For HfV (WC type), we look for the pressure that gives a maximum atomic spin moment of 0.733 μB, to within 0.040 μB. Each run is a PBEsol calculation in GPAW 26.7.0. The choice is restricted to 0, 5, 10 and 20 GPa, since these are the only settings at which a run can be made.

Starting at 0 GPa, we find 0.936 μB.

Starting at an end of the range gave a value that was too high. That leaves a single direction to search in, and the next choice is 5 GPa. It yields 0.842 μB.

By a straight-line estimate from the two latest runs, we need about 10.8 GPa. The closest setting is 10 GPa, which gives 0.754 μB.

This result lies within the tolerance, which completes the search.

Here are all the runs from this section, arranged in the order in which they were performed.

```
pressure (GPa)  max. spin moment of an atom (μB)
0                                          0.936
5                                          0.842
10                                         0.754
```